Screening of crystals that contain boron for a chosen minimum direct gap

Among 15 crystals that contain boron, one with a minimum direct gap of 9.454 eV is sought. The tolerance is 0.080 eV. Calculations use r2SCAN+rVV10 in VASP and cover one candidate per run. The calculations used structures relaxed earlier with rev-vdW-DF2.

The mean atomic mass is available for all candidates. The table shows it.

| candidate | mean atomic mass (u) |
|---|---|
| YAlBN3 (P3m1) | 28 |
| BSbN2 (Amm2) | 40 |
| AlB3P2N2 (Cm) | 19 |
| GaB3P2N2 (Cm) | 24 |
| BN (zinc blende) | 12 |
| AlGa3B2N6 (Amm2) | 28 |
| GaB3As2N2 (Pmm2) | 35 |
| B2PN (C2/m) | 17 |
| AlBN2 (Cmm2) | 16 |
| AlB3As2N2 (Pmm2) | 30 |
| AlB5As6 (Pm) | 44 |
| AlBN2 (P-3m1) | 16 |
| BSbN2 (P-3m1) | 40 |
| Al3B5N8 (Pm) | 15 |
| GaB3P2N2 (R3m) | 24 |

For crystals that contain boron, earlier results link the mean atomic mass to the minimum direct gap. A higher mean atomic mass mostly means a smaller minimum direct gap. Candidates are chosen accordingly.

First, GaB3P2N2 (Cm) is tried. Its minimum direct gap is 0.643 eV. Since the value is too low, BN follows. Its mean atomic mass of 12 u is lower. The calculation gives 9.487 eV. This crystal matches the target of 9.454 eV. The search is complete after two runs.